## Target mean nearest-neighbour distance for HgTe (P3_221): a scan over biaxial strain in the (11-20) plane

We seek the biaxial strain in the (11-20) plane for which the mean nearest-neighbour distance of HgTe (P3_221) equals 2.7118 Å within 0.0005 Å. The calculations are done with r2SCAN using the unnamed code. Calculations could be carried out at -2, -1, 0, +1 and +2 % and at no other settings.

The starting point is 0 %. It gives 2.7092 Å.

This is too low. One run does not show which direction to go, so a second run is made at +2 %. It gives 2.7019 Å.

A linear estimate from the last two points puts the target near −0.7 %. We run at −1 %, the closest setting available. The result is 2.7115 Å.

This value meets the target of 2.7118 Å within the tolerance. The search is complete.

Each run mentioned so far appears in the table below. Rows follow the order in which the runs were made.

| strain (%) | mean nearest-neighbour distance (Å) |
|---|---|
| 0 | 2.7092 |
| 2 | 2.7019 |
| −1 | 2.7115 |